The search covers 10 crystals of three elements. The goal is an effective electron mass of 0.411 mₑ, within 0.020 mₑ. One by one, candidates get a PBE calculation in CP2K. A separate method, PBEsol, was used earlier to relax the crystal structures. Earlier calculations give the minimum direct gap of each candidate. The table lists them.

| candidate | minimum direct gap (eV) |
|---|---|
| MgZn3Se4 (Pm) | 1.51 |
| Ga4InN5 (R-3m) | 0.89 |
| Si3GeO8 (C2) | 4.85 |
| Ta3AgO8 (Pmmn) | 1.58 |
| K6BrCl5 (Cmmm) | 4.56 |
| Mg2ZnO3 (I4/mmm) | 3.42 |
| Al3GaO6 (Pm) | 2.93 |
| Si2P2O (Cmc2_1) | 1.55 |
| Mg2SnS3 (Immm) | 1.18 |
| InBN2 (Cm) | 0.93 |

Earlier results for crystals of three elements show a pattern. Those with a larger minimum direct gap mostly have a larger effective electron mass. This guides the choice of the next candidate. First up is InBN2, with an effective electron mass of 0.210 mₑ. That falls short. Next is Ta3AgO8, whose minimum direct gap is larger at 1.58 eV. The calculation yields 1.123 mₑ. Draw a straight line through the last two points. It reaches the target at a minimum direct gap of roughly 1.07 eV. Mg2SnS3, at 1.18 eV, is the closest match left. It gives 0.360 mₑ. Fitting a straight line to the last two results gives a minimum direct gap of about 1.21 eV. So MgZn3Se4 is next, at 1.51 eV. Its result is 0.116 mₑ. The result for MgZn3Se4 moved away from the target, against the rule of thumb. So the minimum direct gap is not all that counts. The search goes on. To bring the value up, we need a larger minimum direct gap. Si2P2O has 1.55 eV and gives 0.422 mₑ. That matches the target of 0.411 mₑ. The search ends here, after five runs.